# Screening crystals of four elements for a target elastic constant C11

Target: an elastic constant C11 of 39 GPa, within 7 GPa, among 9 crystals of four elements. Each candidate is calculated in turn with MACE-MPA-0 in MACE 0.3.16.

Known values of the volume per atom, from earlier calculations, are as follows.

```
candidate   structure  volume per atom (Å³)
LiAgIBr           R3m                  26.5
Li2MgC2O6         R-3                   9.6
La2YGaO6          R-3                  13.9
YMn6Si4Ge2     P6/mmm                  13.8
CsNaNb2O6      P4/mmm                  13.7
LiHgAs3O6          R3                  19.7
ScGaAgPt        F-43m                  17.1
GaBPN            P3m1                  12.2
Al3Ga2AsN4        R3m                  13.3
```

For crystals of four elements, earlier results link a larger volume per atom to a lower elastic constant C11 in most cases. The choice of candidates follows that trend.

1. YMn6Si4Ge2 was calculated first and gives 209 GPa.
2. With the result too high, the search moves to LiAgIBr, whose volume per atom is 26.5 Å³, a larger value. It yields 27 GPa.
3. That is too low, so a crystal with a smaller volume per atom is next: ScGaAgPt, with a volume per atom of 17.1 Å³. It gives 92 GPa.
4. That is too high, so a crystal with a larger volume per atom is next: LiHgAs3O6, with a volume per atom of 19.7 Å³. It gives 40 GPa.

The crystal meets the requirement, so no further candidates are checked. Total: four runs.